In this example we wanted to know at which pressure the volume per atom of Cd (hcp) reached 20.910 Å³, within 0.060 Å³. We answered this with r2SCAN calculations in VASP. We could only run calculations at 0, 1, 2 and 3 GPa, so we limited the search to these settings.

We started at 0 GPa and got 22.019 Å³. We were too high at this stage. Since pressure lowers the volume per atom, we moved to 1 GPa, on the side that should correct this. That run gave 21.595 Å³. Using a linear estimate from the last two runs, we expected the target at about 2.6 GPa. The run at 3 GPa, the nearest available setting, gave 20.892 Å³. The value lay within the tolerance, and the search was complete after three runs.